## Screening of crystals that contain niobium for a target mean nearest-neighbour distance

A mean nearest-neighbour distance of 1.7965 Å, to within 0.0200 Å, is sought among 10 crystals that contain niobium. One candidate at a time is calculated with PBE+U in SIESTA 5.4.2.

Known values of the mean atomic mass are given for all candidates in the following table.

```
candidate        mean atomic mass (u)
NbVO5 (Pmn2_1)                     32
Nb2O5 (C2/m)                       38
NbVO5 (Cm)                         32
TaNbH2O6 (R3)                      37
NbVSe5 (Pmn2_1)                    77
NbVS5 (Pmn2_1)                     43
TaNbO5 (Cmcm)                      51
Nb2Pb3O8 (C2)                      72
Li2TaNbO6 (R-3)                    38
TaNbCu2O6 (R3)                     50
```

The choice is guided by earlier results for crystals that contain niobium, in which the mean nearest-neighbour distance is mostly larger where the mean atomic mass is higher. The search is begun with Nb2O5, for which 1.8730 Å is obtained. Too high a value calls for a lower mean atomic mass, and NbVO5 (Pmn2_1), with 32 u, is calculated next, yielding 1.7833 Å. The target, 1.7965 Å, is met by this crystal, which is therefore the one sought.